The task is to pick, from 14 crystals that contain titanium, the one whose Young's modulus is 356.9 GPa within 10.0 GPa. We work through the candidates one by one, using PET-OMAD-S in UPET 0.3.1.

Here is the formation energy for each candidate, as found in earlier calculations.

```
candidate,formation energy (eV/atom)
HfTiTaN3 (P3m1),-1.6679
Ti3NbSi2Ge2 (Pmm2),-0.5022
HfTiB2 (R-3m),-0.3618
TiAl3N4 (Pm-3m),-1.4000
Ti3Au (Cu3Au type),-0.2751
TiAl4Cu (P4/nmm),0.0582
YTi2S4I (P4/mmm),-1.3609
TiTa2MoSi4 (Pmm2),-0.4012
TiGa3N4 (Pm-3m),-0.5105
Ti6AlInC2 (Pmma),-0.6367
Ti4PdPt3SiSn3 (R3m),-0.8151
TiMo3 (Cmmm),-0.0592
Ti2C (Fd-3m),-0.7234
Ti3Nb2N5 (R-3m),-1.6517
```

Earlier results tell us something helpful about crystals that contain titanium: those with a higher formation energy mostly have a lower Young's modulus. We let this guide the search.

1. The first candidate is YTi2S4I, and its Young's modulus comes out as 72.0 GPa.
2. The result is below the target. Following the rule of thumb, we move to a lower formation energy and choose HfTiTaN3 (−1.6679 eV/atom), which gives 351.1 GPa.

We are now close enough to the target of 356.9 GPa, and this crystal is the one we wanted.